Which biaxial strain in the (0001) plane gives CoAg (P3m1) a density of 9.845 g/cm³? We accept any result within 0.010 g/cm³. To find out, we run EAM calculations in LAMMPS 22 Jul 2025. Only the following settings can be chosen for a run: -1.5, -1, -0.5 and 0 %.

The first run is at 0 %. It gives 9.707 g/cm³. The current value is too low. Here the physics helps, since stretching a crystal usually lowers its density. The next setting is therefore −0.5 %. It gives 9.764 g/cm³.

The last two runs define a straight line. That line hits the target near −1.21 %. We run at −1 %, the nearest setting, and obtain 9.822 g/cm³. The direction was correct, but the step was too small. So we try −1.5 %. The result is 9.881 g/cm³. No setting hits the target this time. The neighbours −1.5 % and −1 % give results on either side of 9.845 g/cm³. Neither is within the tolerance. The nearer one is −1 %, at 9.822 g/cm³. If we join the two results with a straight line, it reaches the target at about −1.19 %.